I search for the pressure that brings the mean nearest-neighbour distance of MgAlGaSe4 (I-4) to 2.4222 Å ± 0.0020 Å, calculating with PET-MAD-S 1.6+D3(BJ) in UPET 0.3.1. Runs are available at 0, 1, 2 and 4 GPa and at no other settings.

Starting at 4 GPa, I get 2.3853 Å. The value so far is too low. Since pressure usually brings the atoms closer together, I moved to 2 GPa, which gives 2.4024 Å. Drawing a straight line through the last two results puts the target near -0.3 GPa. At 0 GPa, the nearest setting, I obtain 2.4227 Å. It matches the target of 2.4222 Å within the tolerance. Search complete.